We search 11 crystals of space group P-31m for one whose minimum direct gap equals 2.88 eV within 0.20 eV. Each candidate requires a calculation with r2SCAN, carried out in VASP. The table below lists the volume per atom of every candidate, taken from earlier calculations.

| candidate | volume per atom (Å³) |
|---|---|
| CdAs2O6 | 11.134 |
| SrBi2S6 | 28.176 |
| Li2HfF6 | 10.690 |
| PbAs2O6 | 12.735 |
| Nb2PbO6 | 14.474 |
| LiScPb2O6 | 12.709 |
| Li2ZrF6 | 10.865 |
| CaAs2O6 | 11.549 |
| PbSb2O6 | 14.713 |
| SrAs2O6 | 12.510 |
| Li3AlGa2O6 | 8.748 |

Among crystals of space group P-31m, a larger volume per atom has mostly been found together with a smaller minimum direct gap in earlier results. The search makes use of this. The first candidate is Li2HfF6, and its minimum direct gap comes out as 8.46 eV. This is too high, so a crystal with a larger volume per atom is chosen next: SrBi2S6, with a volume per atom of 28.176 Å³. It gives 0.38 eV. Too low. We move to a smaller volume per atom and take PbSb2O6, whose volume per atom is 14.713 Å³. The result is 2.93 eV. This agrees with the target of 2.88 eV within the tolerance, which identifies the crystal sought after three runs.